We search 11 crystals that contain zinc for a volume per atom of 26.870 Å³ within 0.600 Å³, running OFR2 in VASP for one candidate after another.

For all candidates, the mean atomic mass is known in advance:

```
candidate     structure  mean atomic mass (u)
ZnSe           P4_2/mnm                 72.18
Zn2HgSe3     I2_12_12_1                 94.71
HfZn3Ga3           R-3m                 83.40
ZnCdO2            P-6m2                 52.45
ZnCN2              R-3m                 26.35
ZnCu2GeSe4        I-42m                 72.62
BaZn2Ni             R3m                 81.70
Zn2HgTe3     I2_12_12_1                119.02
Zn2SiSnO6            R3                 37.35
Mg2Zn2CdSe5       I-4m2                 68.66
ZnO            P6_3/mmc                 40.69
```

Previous results for crystals that contain zinc show mean atomic mass and volume per atom rising together in most cases, with a higher mean atomic mass usually paired with a larger volume per atom. This guides the selection.

The search begins with HfZn3Ga3, whose volume per atom is 17.340 Å³. Since the value is too low, we choose Zn2HgTe3, whose mean atomic mass is higher at 119.02 u. The result is 27.037 Å³. This is the crystal the search was looking for.